The aim is a density of 18.01 g/cm³ (tolerance 0.03 g/cm³) for TaW6 (I4/mmm), to be reached by varying the biaxial strain in the (001) plane. Calculations use GFN1-xTB in tblite 0.8.0. The accessible settings are restricted to -1.5, -0.75, 0, +0.75 and +1.5 %.

The search begins at 0 %, with a result of 18.16 g/cm³.

+0.75 % is chosen next because the value is too high and stretching a crystal usually lowers its density. This run gives 18.02 g/cm³.

No further adjustment is required, as this result meets the tolerance.